Calculations with LDA in VASP are used to identify which of 13 films that contain zinc reaches an ionisation energy of 5.407 eV, within 0.050 eV, by taking the candidates one at a time.

From earlier calculations, we know the band gap of each candidate. The values are collected in the table below.

| candidate | crystal structure | film | band gap (eV) |
|---|---|---|---|
| Zn4SeS3(11-20) | P3m1 | 9.5 Å | 2.3 |
| ZnSnO3(001) | C2/m | 17.4 Å | 1.4 |
| ZnS(10-10) | P6_3mc | 4.3 Å | 0.7 |
| Zn2Ge2As3P(110) | – | 8 Å, P at the surface | 0.4 |
| ZnCdTeSe(11-20) | R3m | 10.5 Å | 1.2 |
| Zn5TeSe4(11-20) | R3m | 8.0 Å | 1.8 |
| MgZn3CdS5(11-20) | R3m | 5.8 Å | 2.5 |
| ZnCdSb3I(010) | Cc | 10.0 Å | 0.3 |
| Zn3Hg3H2F10(100) | – | 10 Å, H at the surface | 0.3 |
| MgZn2S3(010) | Cm | 11.5 Å | 2.5 |
| HgZnTe2(11-20) | R3m | 6.6 Å | 1.1 |
| Mg3ZnS4(110) | P4/mmm | 10.2 Å | 1.4 |
| ZnBi(001) | Pbca | 4.1 Å | 0.5 |

The choice of candidates is guided by what earlier results show for films that contain zinc, namely that those with a larger band gap mostly have a higher ionisation energy.

Taking Zn4SeS3(11-20) first, we obtain 6.087 eV. Because the last value is too high, the next candidate should have a smaller band gap. Zn5TeSe4(11-20), at 1.8 eV, is chosen and yields 5.677 eV. Since the value lies above the target, we turn to a crystal with a smaller band gap, namely ZnSnO3(001) with 1.4 eV, and obtain 7.995 eV. ZnSnO3(001) brings the value further from the target, contrary to the guide. The band gap is therefore not all that counts, and the search continues. Being above the target, the result points toward a smaller band gap, so we calculate ZnCdSb3I(010) (0.3 eV) and find 4.899 eV. A straight line through the last two results puts the target at a band gap of about 0.5 eV. Of the candidates left, ZnBi(001) comes nearest, at 0.5 eV, and it gives 4.268 eV. The result for ZnBi(001) moved away from the target, against the rule of thumb, so the band gap is clearly not all that counts. The search continues nonetheless. Since the value lies below the target, we turn to a crystal with a larger band gap, namely ZnCdTeSe(11-20) with 1.2 eV, and obtain 5.427 eV. Because this result meets the target of 5.407 eV within the tolerance, this crystal is the one the search was after.